Determination of the pressure at which Ba (bcc) attains a specified Fermi velocity

Calculations with PBEsol in the unnamed code are used to establish the pressure that gives Ba (bcc) a Fermi velocity of 4.2 ×10⁵ m/s, to within 0.1 ×10⁵ m/s. Calculations are available only at the settings 0, 1.5, 3 and 4.5 GPa.

The initial run is carried out at 4.5 GPa and gives 4.7 ×10⁵ m/s.

At the outermost setting used in the first run, the value came out too high, which leaves only the settings on one side. Of these, 3 GPa is taken next and gives 4.4 ×10⁵ m/s.

A linear estimate from the last two results places the target near 2.0 GPa. The closest setting available is 1.5 GPa, which yields 4.2 ×10⁵ m/s.

The result agrees with the target, 4.2 ×10⁵ m/s, to within the tolerance. The search is therefore stopped.